### Finding a crystal with the wanted minimum direct gap among crystals that contain yttrium

To find which of 10 crystals that contain yttrium had a minimum direct gap of 6.2 eV (tolerance 0.2 eV), I calculated the minimum direct gap candidate by candidate using VASP 6.6.1 with optB88-vdW. Earlier calculations had given the volume per atom for every candidate, listed below.

| candidate | volume per atom (Å³) |
|---|---|
| YAlO3 (Imma) | 10.3 |
| Ba2YSbO6 (Fm-3m) | 15.2 |
| YPO4 (I4_1/amd) | 12.0 |
| YN (rock salt) | 14.7 |
| YAlO3 (cubic perovskite) | 10.1 |
| YAlO3 (R-3c) | 10.2 |
| YN (P6_3/mmc) | 17.1 |
| YScInN3 (P3m1) | 13.0 |
| Y2AlN3 (P6_3mc) | 15.7 |
| YGaN2 (R-3m) | 12.1 |

For crystals that contain yttrium, a larger volume per atom had mostly gone with a smaller minimum direct gap in earlier results. I chose candidates with that in mind.

1. My first pick was Ba2YSbO6, with a result of 3.7 eV.
2. Since the value was too low, I went for YPO4, with a smaller volume per atom of 12.0 Å³. It came out at 6.1 eV.

With this crystal inside the tolerance, the search was complete after two runs.